# Setting the density of WMoO6 (Amm2) through adjustment of the biaxial strain in the (001) plane

Using the unnamed code with PBEsol, a series of runs is made to locate the biaxial strain in the (001) plane at which the density of WMoO6 (Amm2) matches 5.69 g/cm³ to within 0.01 g/cm³. Calculations can be run only at the following settings: -2, -1, 0, +1 and +2 %.

A first calculation at +2 % returns 5.46 g/cm³. It is known that stretching a crystal usually lowers its density. With the present value too low, the search therefore moves to 0 %, which returns 5.58 g/cm³. On a linear estimate from the two most recent runs, the target lies near -1.8 %. A run at -2 %, the nearest available setting, gives 5.69 g/cm³. The target is reached to within tolerance, and the search ends.